**A crystal of required ionisation energy, sought among films with (010) faces**

The 11 films with (010) faces considered here are calculated one at a time with r2SCAN in VASP 6.6.1, until one gives an ionisation energy of 5.412 eV within 0.080 eV. The table below lists the mean nearest-neighbour distance for each candidate, taken from earlier calculations.

| candidate | crystal structure | film | mean nearest-neighbour distance (Å) |
|---|---|---|---|
| Al5SbAs2P2(010) | Imm2 | 6.0 Å | 2.42 |
| In4AsP3(010) | Cm | 10.5 Å | 2.54 |
| Ag2S(010) | Cmcm | 6.9 Å | 2.40 |
| RuAs4(010) | P2_1/c | 10.2 Å | 2.42 |
| Ge2TeSe(010) | Cm | 6.1 Å | 2.54 |
| Al3As2P(010) | Imm2 | 6.0 Å | 2.39 |
| NaNO2(010) | Imm2 | 13.6 Å | 1.54 |
| Al4Sb2AsP(010) | Cm | 4.1 Å | 2.41 |
| ZrGeO4(010) | P2_1/c | 7.0 Å | 1.87 |
| HfTiO4(010) | P2_12_12 | 10.1 Å | 1.90 |
| Al4AsP3(010) | Cm | 3.9 Å | 2.30 |

Earlier results for films with (010) faces show that those with a larger mean nearest-neighbour distance mostly have a lower ionisation energy. This guides the choice of candidate. Al4AsP3(010) is taken first. Its ionisation energy is 6.206 eV. The value lies above the target, so In4AsP3(010), whose mean nearest-neighbour distance of 2.54 Å is larger, is calculated next, giving 5.438 eV. With the target of 5.412 eV met within the tolerance, the search ends here, after two runs, with this crystal.